The question is which of 14 crystals that contain hafnium has a formation energy of -2.60 eV/atom, within 0.10 eV/atom. It is answered by calculating the formation energy of the candidates one by one, with PBEsol in VASP.

For each candidate, the mean nearest-neighbour distance has been calculated before. The values are as follows.

| candidate | structure | mean nearest-neighbour distance (Å) |
|---|---|---|
| Sr2ZrHfO6 | Pmma | 2.16 |
| Lu3YZr4Hf8 | P-6m2 | 3.13 |
| Hf4CrCN4 | R3m | 2.20 |
| HfNi6Si3Ge3 | P-6m2 | 2.40 |
| Hf2NiPt5Si8 | Pm | 2.44 |
| ZrHfMo2N4 | Cm | 2.17 |
| HfCdO3 | R-3 | 2.08 |
| Hf3GeSnC3 | R3m | 2.19 |
| Ce2HfO6 | P-3m1 | 2.23 |
| Hf2Si3Ge | C2 | 2.64 |
| Hf2In3Au3 | Amm2 | 2.89 |
| HfSnNO | R3m | 2.26 |
| Mg2ZrHfO6 | Fm-3m | 2.19 |
| CaHfAl5Sb5 | Cm | 2.81 |

Earlier results for crystals that contain hafnium show that those with a larger mean nearest-neighbour distance mostly have a higher formation energy. This is used to guide the choice of the next candidate.

The calculation is first made for ZrHfMo2N4, giving -1.24 eV/atom.

This result is too high, so a crystal with a smaller mean nearest-neighbour distance is chosen next: HfCdO3, whose mean nearest-neighbour distance is 2.08 Å. It gives -2.61 eV/atom.

The target, -2.60 eV/atom, is met within the tolerance, so the search ends with this crystal after two runs.